The task is to determine the pressure at which the volume per atom of TiAl (P4/mmm) reaches 15.1 Å³, within 0.1 Å³. This is addressed by calculations with MACE-MPA-0 in MACE. Only the following settings can be evaluated: 0, 5, 10, 15 and 20 GPa.

The search begins at 0 GPa, which gives 16.1 Å³.

At this stage the result is too high. It is known that pressure lowers the volume per atom. The search therefore moves to 5 GPa, where the value is 15.6 Å³.

A straight line through the last two runs reaches the target at about 10.0 GPa. The nearest available setting is 10 GPa, which gives 15.1 Å³.

The result agrees with the target of 15.1 Å³ within the tolerance, so no further runs are needed.